Step by step: choosing the share of Cd replaced by Hg for a wanted lattice parameter b in CdCN2 (R-3m)

Using PBEsol in VASP 6.6.1, we will search for the share of Cd replaced by Hg at which the lattice parameter b of CdCN2 (R-3m) comes to 3.65 Å, allowing a deviation of 0.01 Å. You cannot pick any value you like here. Runs are possible at 0, 33.3, 66.7 and 100 %, and at no other settings.

At 0 %, the first run comes out at 3.54 Å. Because we started at an extreme setting and the result was too low, there is only one direction left to go. Next comes 66.7 %, which gives 3.61 Å. Right direction, not far enough. So the next setting is 100 %, and the result is 3.65 Å. That is within the tolerance of the target, so the search is finished.